AlB3N4 (Pmm2): choosing the pressure to reach a given minimum direct gap

At what pressure does the minimum direct gap of AlB3N4 (Pmm2) come to 2.56 eV, within 0.01 eV? Calculations with PBEsol+D3(BJ) in GPAW 26.7.0 provide the answer. Before these calculations, I relaxed the crystal structures with PBE+D3(BJ). I could run the calculations only at the following settings: 0, 1.5, 3 and 4.5 GPa.

A first run at 1.5 GPa resulted in 2.60 eV. The result lay above the target, and with only one run the direction was unclear. A run at 4.5 GPa gave 2.50 eV. A linear estimate from the last two results puts the target near 2.7 GPa. I used the closest available setting, 3 GPa, which gave 2.54 eV. This search found no suitable setting. For the neighbouring settings 1.5 GPa and 3 GPa, the results lie on either side of 2.56 eV, each outside the tolerance. I take 3 GPa, at 2.54 eV, as the closest, and linear interpolation suggests about 2.5 GPa.

The runs described above are listed below in the order in which I carried them out.

\begin{tabular}{lr}
\hline
pressure (GPa) & minimum direct gap (eV) \\
\hline
1.5 & 2.60 \\
4.5 & 2.50 \\
3 & 2.54 \\
\hline
\end{tabular}